A mean nearest-neighbour distance of 2.07 Å, within 0.03 Å, is the target of this search among 12 crystals of space group Pm. For each candidate, the mean nearest-neighbour distance is obtained from a separate PBE calculation in VASP 6.6.1.

The candidates are listed below together with their mean atomic mass, which is known beforehand.

```
candidate,mean atomic mass (u)
AlGaPN,35
YNbZnNi,76
AlGaB2N4,22
Ti2PdIrSi4,63
HfNiIr2Si4,92
GaInB2N4,33
ZrHfSi2Ge2N8,42
La2Y2N3F3,55
NiPt2IrSi4,94
Hf2Ta3V3C8,72
Ni2Pt2SiGe3,94
Y3Al3InSbN8,44
```

The choice of candidates is guided by earlier results for crystals of space group Pm, in which a higher mean atomic mass mostly goes with a larger mean nearest-neighbour distance.

The first candidate is La2Y2N3F3, for which a mean nearest-neighbour distance of 2.33 Å is obtained. This result is above the target, so a crystal with a lower mean atomic mass is taken next: AlGaPN, whose mean atomic mass is 35 u. It gives 2.06 Å. The target is thereby met within the tolerance, and this crystal is taken as the one looked for.